It was to be determined which of 15 crystals that contain selenium has a minimum direct gap of 0.26 eV within 0.06 eV. Candidates were calculated one after the other using SIESTA 5.4.2 at the LDA level. Prior to these calculations, the structures were relaxed with PBE.

The mean atomic mass was available for every candidate in advance and is tabulated below.

```
candidate	structure	mean atomic mass (u)
SnPbTeSe	R3m	133.12
Ge4Se5S3	C2	65.13
ZnCdSeS	R3m	72.21
GeSe2	I-42d	76.86
MgZnSeS	R3m	50.18
Y2CdSe4	spinel	86.59
Zn2Pb4Te5Se	Pm	139.71
In2CuSe3Br	P1	87.14
Y2ZnSe4	I-42m	79.87
ZnGa2Se4	I-42m	74.39
Pb6Te2SeS3	P2/m	139.46
Sc2ZnSe4	I-42m	67.31
Zn3Cd3TeSe3S2	P31m	80.17
NaGaSe2	I4/mcm	62.66
Cd5SeS4	R3m	76.93
```

Since, for crystals that contain selenium, a higher mean atomic mass has mostly been accompanied by a smaller minimum direct gap in earlier results, candidates are chosen with this in view.

1. The first candidate was NaGaSe2, for which a minimum direct gap of 1.59 eV was obtained.
2. The value exceeds the target. Accordingly, SnPbTeSe, whose mean atomic mass is higher at 133.12 u, was calculated next and yielded 0.25 eV.

This crystal meets the tolerance and is recorded as the result of the search, which required two runs.